This section determines the biaxial strain in the (010) plane at which the volume per atom of ZrTiSi2 (P2_1/m) reaches 16.540 Å³, within 0.020 Å³. The question is answered by calculations with MACE-MPA-0 in MACE. For this purpose, computations are limited to the values -0.5, 0, +0.5 and +1 %.

The starting point is 0 %, which gives 16.327 Å³. The result so far is too low. The relation that stretching a crystal usually gives it more volume determines the side on which the search continues, and the calculation at +0.5 % yields 16.435 Å³. The last two runs, joined by a straight line, indicate the target at roughly +0.99 %. The closest setting that can be used is +1 %, where the result is 16.545 Å³. With this result the target of 16.540 Å³ is met within the tolerance, and the search is complete.